## Finding the strain along [111] under uniaxial stress that gives TiCo3 (Cu3Au type) the wanted mean nearest-neighbour distance

For TiCo3 (Cu3Au type), we search for the strain along [111] under uniaxial stress that gives a mean nearest-neighbour distance of 2.5030 Å, with a tolerance of 0.0007 Å. The calculations use PBEsol in Quantum ESPRESSO 7.5. The available settings are 0, +0.8, +1.6 and +2.4 %. Nothing in between can be computed.

Our starting point is 0 %, with a result of 2.5126 Å. The first run, at the outermost setting, gave a value that is too high. With that, the search can only move in one direction. Next comes +1.6 %, with a result of 2.5033 Å. That falls within the tolerance, so the search is finished.